# Share of N replaced by As required for a target lattice parameter a in InN (zinc blende)

Calculations with PBEsol in GPAW are used to find the share of N replaced by As at which InN (zinc blende) has a lattice parameter a of 5.657 Å, within 0.060 Å. The available settings are limited to 0, 25, 50, 75 and 100 %.

A first run is made at 75 % and gives 5.799 Å. A second run at 50 % is needed, because the first value is too high and one run gives no direction. It yields 5.521 Å. Between the adjacent settings 50 % and 75 % the result passes 5.657 Å, but neither run is within the tolerance. The search therefore ends with no setting found. 5.521 Å, for 50 %, is the closest value, and a straight line between the two results reaches 5.657 Å at about 62 %.